**Screening crystals that contain magnesium for a given mean nearest-neighbour distance**

Among 12 crystals that contain magnesium, a crystal is sought whose mean nearest-neighbour distance is 2.8289 Å ± 0.0300 Å. Candidates are calculated one by one with MACE-MPA-0 in MACE 0.3.16.

The mean atomic mass of each candidate is already known and is listed below.

| candidate | mean atomic mass (u) |
|---|---|
| MgZn4GeO6 (P3m1) | 38 |
| CaMgS2 (R-3m) | 32 |
| MgHg3SO3 (P3m1) | 88 |
| Mg2Te3O8 (C2/c) | 43 |
| MgHg4S5 (R3m) | 99 |
| Mg2Cd3O5 (R3m) | 47 |
| Na2MgSe2 (P-4m2) | 46 |
| MgCdCuO3 (Cm) | 41 |
| MgHgTe2 (P6_3mc) | 120 |
| Mg2FeH6 (Fm-3m) | 12 |
| Mg8TeSe3S4 (P3m1) | 43 |
| MgCu6O7 (C2/m) | 37 |

Earlier results for crystals that contain magnesium show that those with a higher mean atomic mass mostly have a larger mean nearest-neighbour distance. This guides the choice of the next candidate.

1. The first run, on CaMgS2, yields 2.6987 Å.
2. Too low. Next: Mg8TeSe3S4, with a higher mean atomic mass (43 u). Result: 2.5291 Å.
3. Contrary to the guide, Mg8TeSe3S4 moves the result away from the target. The mean atomic mass is therefore not the only factor, and the search goes on. Since the value lies below the target, Mg2Cd3O5 is chosen for its higher mean atomic mass of 47 u. It yields 2.0964 Å.
4. For Mg2Cd3O5 the value departs from the target against the expected trend. Factors other than the mean atomic mass evidently contribute, and the search proceeds. Since the value lies below the target, MgHg4S5 is chosen for its higher mean atomic mass of 99 u. It yields 2.5607 Å.
5. The result falls short of the target. The next candidate has a higher mean atomic mass: MgHgTe2 (120 u), giving 2.8376 Å.

This crystal is the one sought, and the search ends after five runs.